From a set of 12 films with (110) faces, a crystal with an electron affinity of 2.220 eV, within 0.100 eV, is to be found. For this, SCAN calculations in VASP are carried out on one candidate after another. The underlying structures are those obtained from an earlier relaxation with r2SCAN.

The following table gives, for each candidate, the band gap taken from earlier calculations.

```
candidate     crystal structure             film  band gap (eV)
TiO2(110)                rutile            9.8 Å          1.712
TlCuSe2(110)              I-42d            8.3 Å          0.251
HgSe(110)           zinc blende            4.3 Å          1.247
CsCl(110)             CsCl type           14.1 Å          5.145
SiO2(110)                C222_1           13.2 Å          2.276
CdSnAs2(110)              I-42d            8.6 Å          0.776
YN(110)               rock salt           10.3 Å          0.918
Si3Ge(110)                 Pmma  4.1 Å, H-capped          2.908
SrS(110)              rock salt           12.7 Å          2.563
ZrSeS(110)                 Imma           10.7 Å          0.866
Si2N2O(110)              Cmc2_1           18.9 Å          4.273
Mg2C(110)          antifluorite           15.3 Å          0.854
```

For films with (110) faces, the electron affinity is mostly smaller where the band gap is larger, according to earlier results. This relation informs the selection.

The first crystal taken up is Si3Ge(110), and its electron affinity is found to be 3.027 eV.

Because the result lies above the target, the choice falls on a crystal with a larger band gap, namely Si2N2O(110) (4.273 eV). The calculated value is 2.674 eV.

As the value is too high, a candidate with a larger band gap is selected, namely CsCl(110), with 5.145 eV. Its result is 0.545 eV.

This concludes the search without a suitable crystal. The computed values, read together with the search rule, indicate that the wanted band gap lies between 4.273 eV and 5.145 eV. The list of untried candidates contains none in that range. The nearest result was 2.674 eV, found for Si2N2O(110).